## Biaxial strain in the (111) plane needed to reach a target mean nearest-neighbour distance for BP (zinc blende)

For BP (zinc blende), runs with PET-OMAD-S in UPET 0.3.1 search for the biaxial strain in the (111) plane that brings the mean nearest-neighbour distance to 1.8974 Å, within 0.0030 Å. At settings other than -4.5, -3, -1.5 and 0 %, no runs can be done.

The search begins at 0 %, with a result of 1.9569 Å.

Next is -3 %, chosen because stretching a crystal usually moves its atoms apart and the value so far is too high. It gives 1.9156 Å.

Following a straight line through the last two runs leads to about -4.3 %. At -4.5 %, nearest to that, the result is 1.8964 Å.

The target of 1.8974 Å is met within the tolerance, and the search is complete after three runs.